**Searching films that contain samarium for a target density of states near the Fermi level**

Among 9 films that contain samarium, we seek one whose density of states near the Fermi level is 5.04 states/eV per atom, to within 0.10 states/eV per atom. Runs in VASP with PBEsol give the density of states near the Fermi level candidate by candidate.

The table lists the mean nearest-neighbour distance of every candidate, taken from earlier calculations.

```
candidate	crystal structure	film	mean nearest-neighbour distance (Å)
Sm2Y(001)	–	8 Å, Sm at the surface	3.52
RbSmTe2(11-20)	R-3m	4.6 Å	3.16
LaSm(0001)	–	12 Å, Sm at the surface	3.64
SmCd(110)	CsCl type	5.4 Å	3.19
SmRuSi(100)	P4/nmm	4.2 Å	2.50
Sm2SbO2(101)	I4/mmm	3.7 Å	2.38
RbSmS2(11-20)	R-3m	6.2 Å	2.83
Sm2TeO2(101)	I4/mmm	3.8 Å	2.35
SmS(001)	rock salt	5.7 Å	2.82
```

Among films that contain samarium, earlier results show that a larger mean nearest-neighbour distance mostly goes with a higher density of states near the Fermi level. This guides the choice.

For Sm2SbO2(101), the first candidate, the calculation gives 3.38 states/eV per atom.

That is too low, so the next candidate has a larger mean nearest-neighbour distance: RbSmS2(11-20), at 2.83 Å. It gives 1.86 states/eV per atom.

The result for RbSmS2(11-20) breaks the expected trend and moves away from the target, so more than the mean nearest-neighbour distance counts. Since the value is too low, we choose LaSm(0001), whose mean nearest-neighbour distance is larger at 3.64 Å. Its result is 5.00 states/eV per atom.

That is within the tolerance, so this crystal is the one sought. The search stops here.